The task: find among 11 crystals that contain aluminium one whose effective hole mass is 1.032 mₑ, within 0.060 mₑ. I worked through the candidates one at a time with PBEsol in SIESTA 5.4.2. Before these calculations, I had relaxed the crystal structures with PBE.

Earlier calculations already give the band gap of each candidate, and I have collected them in the table below.

\begin{tabular}{lrr}
\hline
candidate & structure & band gap (eV) \\
\hline
YScAl2N4 & Pmm2 & 0.713 \\
ScAl2BN4 & P3m1 & 2.302 \\
Al6Ga2P7N & Cm & 0.517 \\
YScAlN3 & Imm2 & 0.472 \\
AlGa5P6 & P3m1 & 1.322 \\
ScAlO3 & C2/m & 3.944 \\
AlGa4P5 & I-4 & 1.572 \\
AlGa2InP4 & Cm & 1.175 \\
LaLuAl2O6 & I-42m & 3.784 \\
ScAl2InO6 & R3 & 3.322 \\
Al5InAs3P3 & P1 & 1.388 \\
\hline
\end{tabular}

For crystals that contain aluminium, earlier results show a clear tendency: a larger band gap mostly comes with a larger effective hole mass. I let this guide the choice.

First up is Al6Ga2P7N, with an effective hole mass of 0.482 mₑ. The result is below the target, so I picked AlGa4P5, whose band gap is larger at 1.572 eV. It gives 0.229 mₑ. The result for AlGa4P5 moved away from the target, against the rule of thumb, so the band gap is not all that counts. I carried on with the search. Since the value is too low, I chose ScAl2InO6, with a band gap of 3.322 eV, which is larger. The result is 1.706 mₑ. By a straight line through the last two points, the target should lie at a band gap near 2.523 eV. I chose ScAl2BN4 (2.302 eV) and got 0.997 mₑ. This crystal fits the target of 1.032 mₑ, and I stopped there after four runs.